The question is at which strain along [010] under uniaxial stress the effective hole mass of Mg2SiGeO6 (Cc) reaches 4.24 mₑ, within 0.01 mₑ. I answered it with PBE calculations in VASP 6.6.1. The setup allows runs at 0, +1.2, +2.4 and +3.6 % and at no other settings.

The first setting is 0 %. The result is 4.08 mₑ. With the first run at the limit of the range giving a value that was too low, every remaining setting lies on one side of it. Next in line was +2.4 %, which gave 4.24 mₑ. This meets the target of 4.24 mₑ within the tolerance, and the search stops after two runs.